Using UPET with PET-OMat-S, we vary the strain along [100] under uniaxial stress for EuGaO3 (C2/m) until its uniaxial stress comes to 0.796 GPa, within 0.200 GPa. Calculations can be done at -1.6, -0.8, +0.8 and +1.6 % only, which sets the resolution of the answer.

At +1.6 %, the first result is 1.596 GPa. So far the result is too high. It is known that more stretching needs more tensile stress. This points to −0.8 % as the next setting, which yields −0.872 GPa. A linear estimate from the last two runs puts the target near +0.82 %. We run at +0.8 %, the closest available setting, and obtain 0.834 GPa. With this, the target is met and the search is complete.